Calculations with PBEsol in the unnamed plane-wave code, one candidate at a time, should find which of 12 crystals that contain zirconium has a density of 4.95 g/cm³ within 0.30 g/cm³.

The following table shows the mean atomic mass, known in advance for every candidate.

| candidate | structure | mean atomic mass (u) |
|---|---|---|
| Zr2SN2 | P6_3/mmc | 48.50 |
| Zr3SnPb2O9 | P-3m1 | 63.38 |
| Zr3Ti4N7 | C2/m | 40.23 |
| ZrHf5Ni3Pt3Ge6 | Pmm2 | 121.15 |
| ZrHf2NbSi4 | Pmmm | 81.68 |
| ZrGe2SnO8 | P-1 | 40.27 |
| ZrTiSnPbO6 | Pmm2 | 56.10 |
| ZrHfTi2Si8 | Amm2 | 49.18 |
| ZrHf2Si3O12 | P1 | 40.25 |
| Zr3CrMo2N6 | P3m1 | 50.13 |
| Zr2NbSi2 | P4/mbm | 66.30 |
| ZrHf3N4 | I4/mmm | 85.34 |

Among crystals that contain zirconium, a higher mean atomic mass mostly goes with a higher density, as earlier results show. The search uses this to choose its candidates.

The search starts with ZrHf2NbSi4, whose density comes out as 8.10 g/cm³.

This is too high, so the next candidate has a lower mean atomic mass: Zr3CrMo2N6, with 50.13 u. It gives 7.78 g/cm³.

Since the value is too high, we choose ZrHf2Si3O12, with a lower mean atomic mass of 40.25 u. The calculation gives 4.30 g/cm³.

The last two points, on a straight line, place the target near a mean atomic mass of 42.10 u. We choose ZrGe2SnO8, whose mean atomic mass of 40.27 u comes closest, and obtain 6.66 g/cm³.

The search ends here without a match. The results so far, together with the rule that guides the search, place the wanted crystal at a mean atomic mass between 40.25 u and 40.27 u, but none of the untried candidates falls in that range. The closest result is that of ZrHf2Si3O12, at 4.30 g/cm³.